At which pressure does CoSO4 (Cmcm) attain a density of 3.945 g/cm³ (tolerance 0.010 g/cm³)? This is addressed with PET-OMat-S calculations performed in UPET. Calculations are available only at the following settings: 0, 1.5, 3 and 4.5 GPa.

The first setting, 0 GPa, yields 3.718 g/cm³. The current value is too low. Since pressure raises the density, the next run uses 1.5 GPa and gives 3.799 g/cm³. A linear fit to the two most recent results places the target near 4.2 GPa. At 4.5 GPa, the nearest setting available, the result is 3.941 g/cm³. This meets the target of 3.945 g/cm³ within tolerance, and the search stops.